Using PET-OMat-S in UPET 0.3.1, I calculate the Young's modulus of 13 crystals of space group P3m1 one at a time until one gives 47.5 GPa within 10.0 GPa. From earlier calculations, I already have the mean nearest-neighbour distance for every candidate:

```
candidate    mean nearest-neighbour distance (Å)
InAu2PdSb                                 2.7866
YAuS2                                     2.5724
AlInNi2Cu2                                2.5212
TaNbCrMoC2                                2.1030
AgAuSn2                                   2.8482
Cd4Hg2Se3S3                               2.6112
Al3Ga3As5P                                2.4575
GaIn5P6                                   2.5284
BeCd2Te3                                  2.6593
CoNiRu                                    2.5164
Mo3GeSnC3                                 2.0928
TiTa2AlCo8                                2.4578
FeNiPt2                                   2.5564
```

I chose candidates with this in mind: among crystals of space group P3m1, earlier results show that the Young's modulus is mostly lower where the mean nearest-neighbour distance is larger.

For GaIn5P6, the first candidate, I get 83.0 GPa.

To bring the value down, I pick Cd4Hg2Se3S3, with a larger mean nearest-neighbour distance (2.6112 Å), and get 41.7 GPa.

So this crystal is the one I was looking for, found after two runs.